Screening crystals of space group P3m1 for a crystal with a given effective hole mass

Which of 17 crystals of space group P3m1 has an effective hole mass of 0.902 mₑ, within 0.030 mₑ? We answer this by calculating candidates one by one with LDA in SIESTA. The geometries used here come from an earlier relaxation with r2SCAN.

The following table gives the minimum direct gap of the candidates, as found in earlier calculations.

| candidate | minimum direct gap (eV) |
|---|---|
| Zn2Pb2SeS3 | 1.11 |
| Ga5InN6 | 0.80 |
| ZrSiC2 | 0.91 |
| Al2In6AsP7 | 0.90 |
| Zn5HgTe6 | 0.43 |
| Zr2HfPb3S9 | 0.72 |
| ScAlInN3 | 1.13 |
| Zn5PbSe6 | 1.08 |
| Cd2SeS | 0.55 |
| AlIn5As2P4 | 0.35 |
| Zr2HfPb3O9 | 2.99 |
| Mg2Zn2SeS3 | 1.88 |
| Zn5SnTe6 | 0.93 |
| Zn4TeSe2S | 0.37 |
| Mg5Hg3SeS7 | 0.69 |
| Ga5InP6 | 1.05 |
| Zn5PbTe6 | 1.08 |

Earlier results for crystals of space group P3m1 show that those with a larger minimum direct gap mostly have a larger effective hole mass. This guides the choice of the next candidate.

1. Starting with Ga5InP6, we obtain 0.255 mₑ.
2. Being below the target, this points to a larger minimum direct gap, so we try Zr2HfPb3O9 at 2.99 eV. It yields 0.895 mₑ.

It matches the target of 0.902 mₑ, and the search stops with this crystal.